A crystal with a chosen band gap among crystals that contain sodium

Among 12 crystals that contain sodium, one with a band gap of 2.22 eV is sought. The tolerance is 0.20 eV. Candidates are calculated one after the other with LDA in Quantum ESPRESSO. The table below shows the mean nearest-neighbour distance for each candidate. These values come from earlier calculations.

\begin{tabular}{lrr}
\hline
candidate & structure & mean nearest-neighbour distance (Å) \\
\hline
CsNa2 & P6\_3/mmc & 3.87 \\
NaF & P6\_3/mmc & 2.20 \\
NaGaTe2 & I4/mcm & 2.80 \\
KNa2BN2 & I4/mmm & 1.95 \\
Na2PdC2 & P-3m1 & 1.92 \\
NaMgSb & P4/nmm & 2.93 \\
Na3TaSb2O9 & P-3m1 & 2.10 \\
KNaH2 & P4/mmm & 2.57 \\
Na2CdSe2O6 & R-3m & 1.87 \\
Na2NbSbO6 & Fm-3m & 2.11 \\
NaAg3S2 & Fd-3m & 2.49 \\
NaGaSe2 & I4/mcm & 2.59 \\
\hline
\end{tabular}

The candidates are crystals that contain sodium. For such crystals that contain sodium, earlier results link a larger mean nearest-neighbour distance with a smaller band gap in most cases. The choice relies on this link.

1. The first candidate is NaMgSb. Its band gap comes out at 0.97 eV.
2. The value falls short. A smaller mean nearest-neighbour distance should help. NaAg3S2 has 2.49 Å and gives 0.99 eV.
3. The result is too low. Next comes Na3TaSb2O9, with a smaller mean nearest-neighbour distance of 2.10 Å. Its value is 1.94 eV.
4. The last two results suggest, on a straight line, a mean nearest-neighbour distance of about 1.99 Å. The nearest candidate still open is KNa2BN2 (1.95 Å). Its result is 2.11 eV.

That is the crystal looked for. No further candidates are needed.